A search was made for the biaxial strain in the (100) plane at which the volume per atom of SnO2 (rutile) equals 12.311 Å³ to within 0.010 Å³, using r2SCAN as implemented in VASP 6.6.1. Only the settings -1, 0, +1 and +2 % can be examined, as the runs are restricted to these values.

The first calculation, at 0 %, gives 12.145 Å³. Because stretching a crystal usually gives it more volume, a result that is too low points to the side of the range where +1 % lies, and the run at that setting gave 12.231 Å³.

A linear estimate based on the two most recent runs places the target near +1.9 %, so the next calculation is made at +2 %, the closest available setting. It yields 12.313 Å³. This lies within the tolerance, and the search ended there.